We want a mean nearest-neighbour distance of 1.979 Å for Ti2NbWO8 (Immm), within 0.001 Å. The setting to change is the strain along [100] under uniaxial stress. All runs are r2SCAN calculations in VASP 6.6.1. The choice is limited to 0, +1.5, +3 and +4.5 %. A run at a setting in between is not possible.

Our first calculation is at +3 %. It yields 1.983 Å.

With the value too high, and knowing that stretching a crystal usually moves its atoms apart, we choose 0 %. This run gives 1.975 Å.

By a straight line through the last two runs, the target lies near +1.5 %. The nearest setting is +1.5 %. It yields 1.979 Å.

This is close enough to 1.979 Å. The search ends after three runs.

The runs are summed up in the table that follows. They appear in the order in which they were made.

```
strain (%)  mean nearest-neighbour distance (Å)
3                                         1.983
0                                         1.975
1.5                                       1.979
```